The task is to find the biaxial strain in the (0001) plane at which TaGaGeC (P3m1) has a mean nearest-neighbour distance of 2.2139 Å, within 0.0009 Å. Each trial is a PBE calculation in GPAW 26.7.0. The calculations can be carried out only at the following settings: -2, -1, 0, +1 and +2 %.

The opening run is made at 0 %, and it returns 2.2190 Å. Our value is too high at this stage. Since stretching a crystal usually moves its atoms apart, the next setting to try is -2 %, and it gives 2.2091 Å. A linear estimate from the last two runs puts the target at roughly -1.0 %. The nearest setting we can use is -1 %, and there the result is 2.2140 Å. This is within the tolerance, so the search stops here.